**A search among crystals of space group Immm for a crystal with a given band gap**

This protocol describes a search through 9 crystals of space group Immm for a band gap of 3.8 eV, within 0.2 eV. The candidates are calculated one by one with the unnamed plane-wave code at the HSEsol level. The crystal structures had been relaxed with r2SCAN before these calculations.

The table below lists the mean atomic mass of each candidate, which is already known.

```
candidate	mean atomic mass (u)
Li2NiO2	20.9
Ca2CuO3	31.9
Pb3Se2S	135.3
LiC	9.5
Sc3In2N5	43.5
NaC	17.5
Sc4AlN5	27.7
Li2CuO2	21.9
Li2PdO2	30.5
```

For crystals of space group Immm, earlier results indicate that the band gap is mostly smaller when the mean atomic mass is higher. The next candidate is chosen with this in mind.

Run 1: NaC, which gives 4.7 eV. Too high. The next candidate should have a higher mean atomic mass, so we take Ca2CuO3, whose mean atomic mass is 31.9 u. Result: 0.0 eV. A straight line through the two latest points gives a mean atomic mass of about 20.3 u. The nearest candidate left is Li2NiO2 (20.9 u), which gives 3.7 eV. Hence this crystal is the one we set out to find, and the search ends.